## Locating the biaxial strain in the (001) plane at which Ba2CuO3 (Immm) attains a target density

At which biaxial strain in the (001) plane does Ba2CuO3 (Immm) attain a density of 6.582 g/cm³ (tolerance 0.010 g/cm³)? This is addressed with PBEsol calculations performed in VASP 6.6.1. Calculations are available only at the following settings: -2.4, -1.6, -0.8 and 0 %.

At 0 %, the initial calculation yields 6.455 g/cm³.

The result so far is too low. Given that stretching a crystal usually lowers its density, -1.6 % is chosen next and yields 6.584 g/cm³.

The target of 6.582 g/cm³ is thus reached within tolerance after two runs.